The workflow calculates the density of 11 crystals of space group Pmmm that contain ruthenium, one at a time. It stops when a result lies within 0.400 g/cm³ of 10.848 g/cm³. The calculations use r2SCAN in the unnamed plane-wave code.

Each candidate's mean atomic mass is available before the search starts. The values are as follows.

```
candidate    mean atomic mass (u)
IrRuWMo                       143
In3Ru2Pb                      126
Al4NiIr2Ru                     82
NiIr2RuSi8                     64
Al5Ru                          39
Ti2TaNbRu4                     97
BaCaTiRuO6                     42
CuAgRu2                        93
Al4NiPtIrRu                    82
PtRu3                         125
Ti2NbRu4Mo                     86
```

The choice of candidates is guided by earlier results for crystals of space group Pmmm that contain ruthenium. In these, the density is mostly higher when the mean atomic mass is higher.

1. Al4NiPtIrRu is calculated first. It gives 10.354 g/cm³.
2. The result lies below the target. The search moves to a higher mean atomic mass. The next candidate is Ti2NbRu4Mo, with 86 u. It yields 9.682 g/cm³.
3. Ti2NbRu4Mo breaks the expected tendency. Its result is further from the target than before. The mean atomic mass is therefore not the only factor. Since the value is too low, the next crystal needs a higher mean atomic mass. Ti2TaNbRu4 has a mean atomic mass of 97 u. Its calculated value is 10.680 g/cm³.

The target of 10.848 g/cm³ is met by this crystal. The search stops after three runs.